The question is which of 10 crystals that contain tin has a band gap of 2.28 eV, within 0.09 eV. I calculated the band gap with AM05 in VASP 6.6.1, one candidate at a time. The structures themselves come from an earlier relaxation with PBEsol, not with the method used here. Known mean atomic mass for all candidates:

```
candidate    structure  mean atomic mass (u)
Ag3Au3Sn2        P-6m2                 144.0
In2Ag2Sn            Cm                 112.8
GeSn2Te4          C2/m                 117.2
TiSnPb2O6         P4mm                  67.7
Cs4WSnCl12      P4/mmm                  70.0
Sr2HfSnO6       P4/mmm                  56.8
Cu2AuSn           Cmcm                 110.7
Cs2Sn2BrCl5       Cmmm                  76.0
Si4GeSn             Cm                  50.6
Ti2SnPb3O9        Cmmm                  65.3
```

Looking at earlier results for crystals that contain tin, those with a higher mean atomic mass tend to have a smaller band gap. I used that to pick candidates. I started with Cu2AuSn, which gives 0.00 eV. Too low means going to a lower mean atomic mass. For Sr2HfSnO6 (mean atomic mass 56.8 u) the result is 3.63 eV. The linear estimate from the last two results is a mean atomic mass of about 76.8 u. Cs2Sn2BrCl5 comes closest among those left, with 76.0 u, and gives 0.51 eV. Drawing a straight line through the previous two points, the target should be near a mean atomic mass of 65.1 u. The nearest remaining candidate is Ti2SnPb3O9, at 65.3 u, which gives 2.33 eV. This crystal fits 2.28 eV, which means the search is over after four runs.